Goal: find the pressure at which ScAgC2 (P4/nmm) has a density of 5.82 g/cm³, give or take 0.01 g/cm³. Method: PBE in Quantum ESPRESSO. The settings we could run are 0, 2, 4 and 6 GPa. Nothing in between was computed.

First run at 0 GPa: 5.65 g/cm³. Pressure raises the density. Given that the value is too low, 4 GPa is the sensible next setting, and it gives 5.83 g/cm³. This one is inside the tolerance, and the search ends with two runs. For exactly 5.82 g/cm³, interpolation between the runs gives roughly 3.78 GPa.